Goal: find which of 14 films that contain arsenic has an electron affinity of 4.990 eV, within 0.030 eV. Candidates are calculated one at a time with PBEsol in Quantum ESPRESSO 7.5.

Known band gap of the candidates, from earlier calculations:

```
candidate           crystal structure    film  band gap (eV)
LiAsSe2(110)                     C2/m  10.8 Å            0.5
GaIn4Sb3As2(11-20)                R3m   8.9 Å            0.8
AlIn2As3(100)                   I-4m2   8.4 Å            1.0
GaInSbAs(11-20)                   R3m   4.3 Å            1.2
GaIn2As3(100)                   I-4m2   8.4 Å            0.8
In5Sb3AsP(11-20)                  R3m   8.9 Å            0.8
Cd2AsCl(11-20)                   P3m1   4.4 Å            1.8
Al2Ga3As2P3(100)                 Imm2   3.9 Å            1.8
Ga2AsP(010)                        Cm   5.9 Å            0.9
AlInAs2(100)                   Pmn2_1   8.3 Å            1.1
Ga4InSbAs4(11-20)                 R3m   4.1 Å            1.4
Ga3Sb2As(100)                   I-4m2   8.4 Å            0.4
AlIn2SbAs2(010)                  Imm2   8.7 Å            0.7
Al2Ga3As5(100)                  I-4m2   6.0 Å            0.1
```

Among films that contain arsenic, a larger band gap has mostly gone with a smaller electron affinity in earlier results, and the choice follows this. Starting with GaIn4Sb3As2(11-20), we obtain an electron affinity of 3.913 eV. Below target. The next candidate, Al2Ga3As5(100), has a smaller band gap of 0.1 eV and gives 4.998 eV. This crystal fits the target within tolerance, so the search stops here.